The mean nearest-neighbour distance of crystals that contain niobium: a screening for a specified value

This search aims to identify, among 10 crystals that contain niobium, one whose mean nearest-neighbour distance equals 1.912 Å within 0.030 Å. The mean nearest-neighbour distance of each candidate is computed individually with PBEsol in the unnamed plane-wave code. The following table lists the candidates with their previously known mean atomic mass.

```
candidate  structure  mean atomic mass (u)
Nb3Al5        P4/mmm                 51.70
ZrTiNb2B8       Cmmm                 34.28
TaNbMo2         P2/m                116.44
Li7NbO6           R3                 16.96
HfNb2WO8        Cmm2                 56.34
NbRuSi2        I-4m2                 62.54
NbMo2N3       I4/mmm                 54.47
TaNb2In         P2/c                120.40
Nb2O5         I4/mmm                 37.97
NbVMo2         F-43m                 83.94
```

Earlier results for crystals that contain niobium show that those with a higher mean atomic mass mostly have a larger mean nearest-neighbour distance. This guides the choice of candidates. The first crystal taken up is TaNbMo2, and its mean nearest-neighbour distance is found to be 2.741 Å. Because the result lies above the target, the choice falls on a crystal with a lower mean atomic mass, namely Nb2O5 (37.97 u). The calculated value is 1.905 Å. This satisfies the tolerance, so the crystal is the one sought. The search required two runs in total.